Target: a minimum direct gap of 3.697 eV, within 0.200 eV, among 13 crystals that contain chlorine. Calculations run one candidate at a time, with HSE06 in PySCF 2.15.1. Relaxation was done separately, with PBE, ahead of these calculations. The mean atomic mass is already known for every candidate and is listed below.

| candidate | structure | mean atomic mass (u) |
|---|---|---|
| Ag3BrCl2 | P-6m2 | 79 |
| RbCl | rock salt | 60 |
| AlCl3 | R-3c | 33 |
| KCdCl3 | cubic perovskite | 52 |
| TlCl | rock salt | 120 |
| CsPbI2Cl | Pmmm | 126 |
| CsRbCl2 | P4/mmm | 72 |
| CsTlBrCl | P4mm | 113 |
| RbClO4 | F-43m | 31 |
| RbCdCl3 | cubic perovskite | 61 |
| LaCl3 | P6_3/m | 61 |
| CsClO4 | F-43m | 39 |
| K3BrCl2 | P-6m2 | 45 |

In crystals that contain chlorine, mean atomic mass is a useful guide, since earlier results mostly pair a higher mean atomic mass with a smaller minimum direct gap. Starting with CsPbI2Cl: 3.141 eV. That is below the target, so the next candidate should have a lower mean atomic mass: CsTlBrCl, whose mean atomic mass is 113 u. It gives 3.657 eV. This is the crystal sought, and the search ends.